## Selecting from crystals that contain bismuth by minimum direct gap

Which of 13 crystals that contain bismuth has a minimum direct gap of 0.35 eV, within 0.06 eV? We calculated the minimum direct gap with PBE+D3 in SIESTA 5.4.2, one candidate at a time.

We list below the mean nearest-neighbour distance of each candidate. The values come from earlier calculations.

```
candidate          mean nearest-neighbour distance (Å)
BiSb3Te3Se3 (Cm)                                  2.93
Bi2SO2 (R-3m)                                     2.47
CdBiClO2 (P2_1/m)                                 2.29
BiSbTe2Se (R3m)                                   3.03
Bi2Te3 (R-3m)                                     3.13
LiBiO3 (R-3)                                      2.12
Bi2IBrO2 (P4mm)                                   2.69
NaBiS2 (R-3m)                                     2.88
Bi2SeO2 (R-3m)                                    2.50
LiBiO3 (R-3c)                                     1.96
Bi2IBr (Cm)                                       3.04
LaBiS2O (P4/nmm)                                  2.55
Bi2S3 (R-3m)                                      2.80
```

Earlier results for crystals that contain bismuth show that those with a larger mean nearest-neighbour distance mostly have a smaller minimum direct gap. We used this to guide the choice. The first calculation, for NaBiS2, gives 1.61 eV. The value is too high. The next candidate, Bi2Te3, has a larger mean nearest-neighbour distance of 3.13 Å and gives 0.23 eV. A straight line through the last two results puts the target at a mean nearest-neighbour distance of about 3.11 Å. Of the remaining candidates, Bi2IBr comes nearest (3.04 Å). It gives 0.34 eV. This is the crystal that was sought.